## Searching crystals that contain chromium for a wanted density

I looked for a crystal among 10 crystals that contain chromium with a density of 6.775 g/cm³ within 0.200 g/cm³, calculating one candidate at a time with r2SCAN in VASP 6.6.1.

The mean atomic mass of each candidate is already known and is listed below.

<table>
<tr><th>candidate</th><th>mean atomic mass (u)</th></tr>
<tr><td>ZrCr2 (P6_3/mmc)</td><td>65.07</td></tr>
<tr><td>Ta2NbCr3N6 (P31m)</td><td>57.90</td></tr>
<tr><td>CrB (I4_1/amd)</td><td>31.40</td></tr>
<tr><td>CrAgO2 (C2/m)</td><td>47.97</td></tr>
<tr><td>Y3CrO6 (P-62m)</td><td>41.47</td></tr>
<tr><td>Sr2CrSnO6 (Fm-3m)</td><td>44.19</td></tr>
<tr><td>CrPO4 (Cmcm)</td><td>24.49</td></tr>
<tr><td>CrPbO3 (cubic perovskite)</td><td>61.44</td></tr>
<tr><td>CrMoO6 (P4/mbm)</td><td>30.49</td></tr>
<tr><td>LaCrO3 (Pnma)</td><td>47.78</td></tr>
</table>

Earlier results for crystals that contain chromium point to a rule that holds for most of them: a higher mean atomic mass goes with a higher density. The candidates were picked on that basis.

CrPbO3 comes first. The calculation gives 8.904 g/cm³. Above the target. Sr2CrSnO6 has a lower mean atomic mass, 44.19 u, and gives 5.958 g/cm³. A straight line through the last two results puts the target at a mean atomic mass of about 48.97 u. Of those left, CrAgO2 comes nearest (47.97 u), and it gives 6.676 g/cm³. The result for CrAgO2, 6.676 g/cm³, meets the target of 6.775 g/cm³. That took three runs.